**How the shear strain ε_xy sets the shortest interatomic distance of C (diamond)**

Suppose we need the shortest interatomic distance of C (diamond) to be 1.522 Å, to within 0.001 Å. At which shear strain ε_xy does that happen? Calculations with LDA in the unnamed code can tell us. For this question, the allowed settings are 0, +0.29, +0.57, +0.86, +1.14, +1.43 and +1.71 %. A run at any other setting is not possible.

At 0 %, the first run comes out at 1.529 Å.

Because we started at an extreme setting and the result was too high, there is only one direction left to go. Next comes +0.86 %, which gives 1.522 Å.

This result is close enough to the target of 1.522 Å, and the search stops here after two runs.